Candidates are 10 crystals with the wurtzite structure. Want band gap at 1.523 eV, within 0.070 eV. SCAN in VASP, one at a time. Geometry came from an earlier relaxation with r2SCAN, not with the method used here.

Mean atomic mass for all candidates, known beforehand:

| candidate | mean atomic mass (u) |
|---|---|
| MgTe | 76 |
| WN | 99 |
| CdS | 72 |
| HgSe | 140 |
| WC | 98 |
| InP | 73 |
| ZnSe | 72 |
| WP | 107 |
| WAs | 129 |
| CdTe | 120 |

Among crystals with the wurtzite structure, earlier results link a higher mean atomic mass to a smaller band gap in most cases. The choice follows this.

1. First calculation, InP: 1.004 eV.
2. Under target, so lower mean atomic mass next. Candidate CdS, mean atomic mass 72 u. Result: 1.542 eV.

This is the one. We stop here.